A search was made for the biaxial strain in the (001) plane at which the density of Ni3Pt3Si2Ge (I-4m2) equals 11.46 g/cm³ to within 0.01 g/cm³, using PBEsol as implemented in VASP. Only the settings -0.75, 0, +0.75 and +1.5 % can be examined, as the runs are restricted to these values.

The search begins at -0.75 %, where the value is 11.64 g/cm³. Because stretching a crystal usually lowers its density, a result that is too high points to the side of the range where +0.75 % lies, and the run at that setting gave 11.51 g/cm³. The straight line connecting the two latest results crosses the target at about +1.33 %, and the nearest available choice, +1.5 %, gives 11.46 g/cm³. That result falls within the tolerance, which brought the search to an end.